Finding the pressure at which Mg3PbS4 (R3m) reaches a target mean nearest-neighbour distance

I looked for the pressure that brings the mean nearest-neighbour distance of Mg3PbS4 (R3m) to 2.516 Å, within 0.003 Å, using MACE-MPA-0 in MACE 0.3.16 and trying one setting after another. Bear in mind that the calculations can be set up at 0, 1, 2, 3 and 4 GPa and at no other settings.

The first run, at 1 GPa, gave 2.507 Å.

Since the value was too low and pressure usually brings the atoms closer together, the sensible next step was 0 GPa. It gave 2.523 Å. No setting reached the target in the end. 0 GPa and 1 GPa are neighbours among the available settings, and 2.516 Å lies between their results, yet neither result falls within the tolerance. The closer of the two is 0 GPa, with 2.523 Å, and a straight line between them reaches the target at about 0.4 GPa.